The question is which of 8 crystals that contain silicon has a minimum direct gap of 0.339 eV, to within 0.080 eV. The minimum direct gap is calculated for one candidate at a time with GFN1-xTB in tblite. The geometries used here come from an earlier relaxation with PBE. Known values of mean atomic mass for all candidates:

| candidate | mean atomic mass (u) |
|---|---|
| Si5GeN8 (I-4) | 23 |
| Y3Si6N11 (P4bm) | 29 |
| HfSi4C5 (R3m) | 35 |
| Si9Ge5 (R3m) | 44 |
| Si9Ge (R3m) | 33 |
| Si13Ge3 (Pm) | 36 |
| HfSi6C7 (R3m) | 31 |
| Si7SnC8 (P3m1) | 26 |

For crystals that contain silicon, earlier data show a smaller minimum direct gap mostly accompanying a higher mean atomic mass. That trend informs which candidate comes next.

1. The calculation for HfSi6C7, the first candidate, gives 1.574 eV.
2. Too high. Moving to a higher mean atomic mass, we try Si13Ge3 (36 u), which gives 0.382 eV.

That is the one. Two runs in all.